The search looks for the biaxial strain in the (001) plane that brings the band gap of Mg2SiSnN4 (I-4) to 2.201 eV within 0.009 eV, using PBE+D3 calculations in CP2K. Geometries were relaxed with PBEsol in a preceding step. Each run must use one of the following settings: -2, -1, 0, +1 and +2 %.

The first run, at 0 %, gives 2.280 eV. The result lies above the target, and a single run gives no direction. The run at +2 % gives 2.195 eV. The tolerance is met, which completes the search after two runs. By interpolation, the setting for exactly 2.201 eV is about +1.86 %.